We determine the biaxial strain in the (100) plane at which SrCaGa2H2F8 (I4/mmm) has a band gap of 4.779 eV. The tolerance is 0.020 eV. Calculations use PBE as implemented in CP2K. We used structures relaxed previously with PBEsol. Calculations are available only at -2, -1, 0, +1 and +2 %.

At +2 %, the first calculation yields 4.450 eV. A value that is too low results from the first, extreme setting. Only the settings on one side stay in play. +1 % follows and gives 4.527 eV.

The last two runs define a straight line. This line meets the target at about -2.3 %. We use -2 %, the nearest available setting, and obtain 4.769 eV. This agrees with the target within the tolerance, and the search ends.